Finding the biaxial strain in the (010) plane that gives Ge2SeS (Pmn2_1) a chosen band gap

For Ge2SeS (Pmn2_1), we search for the biaxial strain in the (010) plane that brings the band gap to 0.904 eV, allowing a deviation of 0.020 eV. All runs use MS2 in GPAW. Before these calculations, the structures were relaxed with a different method, r2SCAN+rVV10. Only the following settings are available for runs: -0.8, 0, +0.8 and +1.6 %.

We begin at 0 % and obtain 1.105 eV.

This is too high, and one run cannot tell us which way to go. A second run at +0.8 % gives 1.230 eV.

From a straight line through the last two points we estimate -1.29 %. The closest setting available is -0.8 %, giving 0.917 eV.

Since this is within the tolerance, the search is finished after three runs.